Finding a crystal with a chosen band gap among crystals of two elements

In this example we had 15 crystals of two elements and wanted to find one with a band gap of 3.46 eV, within 0.40 eV. We calculated the band gap with G0W0@LDA in ABINIT 10.8.3, one candidate at a time. Before these calculations, the crystal structures had been relaxed with LDA.

Before starting, we collected the known mean atomic mass of each candidate in a table.

```
candidate    structure  mean atomic mass (u)
LiF           wurtzite                    13
GaAs       zinc blende                    72
SnO2             Fd-3m                    50
HfS2          P4_2/nmc                    81
TiO2             Fd-3m                    27
ZrO2          fluorite                    41
ZrO2          P4_2/nmc                    41
HfO2          P4_2/nmc                    70
SiO2            rutile                    20
SiC        zinc blende                    20
GeO2             Fd-3m                    35
CsCl         CsCl type                    84
Rb2Te         P6_3/mmc                   100
AlAs          wurtzite                    51
MgF2            rutile                    21
```

We used a trend seen in earlier results for crystals of two elements: those with a higher mean atomic mass mostly had a smaller band gap. This guided which candidate we picked.

We began with MgF2 and obtained a band gap of 12.15 eV. We were above the target. Following the rule of thumb, we tried CsCl, whose mean atomic mass of 84 u is higher. The result was 7.79 eV. Too high. We moved to a crystal with a higher mean atomic mass and chose Rb2Te, at 100 u. Its result was 2.75 eV. The results and the rule behind the search told us that the wanted crystal should have a mean atomic mass between 84 u and 100 u. Since no candidate we had not yet tried lay in that range, we stopped there. Of the crystals we computed, Rb2Te came closest, with a value of 2.75 eV.